To find which of 17 crystals that contain arsenic has a bulk modulus of 16.29 GPa within 3.00 GPa, candidates are calculated singly with PBE+D3(BJ) in the unnamed code.

For each candidate, the formation energy is known from earlier calculations:

```
candidate    structure  formation energy (eV/atom)
TaWAs2Cl2        P-6m2                       -0.08
BiAsTe2Se          R3m                       -0.16
Al4B4As3PN4      P-6m2                       -0.24
TaAsBr8           P2/m                       -0.85
AlB5As6          P-6m2                        0.65
Cd2AsCl           P3m1                       -0.34
Cd2AsCl            R3m                       -0.34
Al4B4AsP3N4      P-6m2                       -0.37
SiGe5AsP5           Cm                       -0.04
As4Te3S3          P2/m                       -0.06
Cd2AsI            P3m1                       -0.28
As2Se3            C2/m                       -0.13
Sb2As2Te3S3       C2/m                       -0.14
BiAsF10           P4/m                       -1.86
AgBiAsI            R3m                       -0.17
As2S3             C2/m                       -0.21
GaBAsN           P-6m2                        0.18
```

Earlier results for crystals that contain arsenic show that those with a higher formation energy mostly have a higher bulk modulus. This trend guided the choice of candidates.

For As4Te3S3, the first candidate, the bulk modulus comes out as 42.28 GPa. The result exceeds the target. TaAsBr8, whose formation energy is lower at -0.85 eV/atom, follows and gives 15.78 GPa. This crystal satisfies the target, and no further candidates are needed.